**Finding the pressure that gives Nb2Pb4O9 (P-3m1) the wanted mean nearest-neighbour distance**

For Nb2Pb4O9 (P-3m1), I'm looking for the pressure that gives a mean nearest-neighbour distance of 2.098 Å ± 0.002 Å, using r2SCAN in VASP. The runs are limited to the following settings: 0, 2, 4 and 8 GPa.

First run at 2 GPa: 2.111 Å.
The value so far is too high. Since pressure usually brings the atoms closer together, the next run goes to 8 GPa, which gives 2.094 Å.
Since the target falls between 2 GPa and 8 GPa, I tried 4 GPa in between and got 2.105 Å.
Neither 4 GPa nor 8 GPa gets within the tolerance, although the target of 2.098 Å lies between their results and the two settings are neighbours. Closest result: 2.094 Å, from 8 GPa. By linear interpolation the target corresponds to about 6.5 GPa.